**Screening crystals that contain titanium for volume per atom**

Calculations with PBEsol in the unnamed plane-wave code, carried out for one candidate at a time, are used to find which of 10 crystals that contain titanium has a volume per atom of 15.942 Å³ within 0.200 Å³. The table below lists the candidates together with their known mean atomic mass.

| candidate | mean atomic mass (u) |
|---|---|
| TiSn3O8 (P3m1) | 44.33 |
| TiMo2N (P4/nmm) | 63.44 |
| ZrTiNb2N4 (I-4m2) | 47.62 |
| TiTlNi (P-62m) | 103.65 |
| Sr2TiPbO6 (I4/m) | 52.63 |
| TiPd (Pmma) | 77.14 |
| TiMoN2 (P6_3/mmc) | 42.96 |
| SrTiO3 (R-3) | 36.70 |
| TiW4 (R-3m) | 156.65 |
| Hf2TiN (Cmmm) | 104.71 |

Earlier calculations on crystals that contain titanium indicate that mean atomic mass and volume per atom mostly rise together: a higher mean atomic mass usually accompanies a larger volume per atom. The candidates are chosen accordingly.

1. The first candidate is TiMo2N, with a volume per atom of 12.525 Å³.
2. Since the result is too low, TiPd is chosen next for its higher mean atomic mass (77.14 u). Its calculation yields 15.093 Å³.
3. As the result falls short of the target, the next candidate has a higher mean atomic mass. This is TiTlNi, at 103.65 u, which gives 15.913 Å³.

This crystal is therefore the one sought, and the search ends.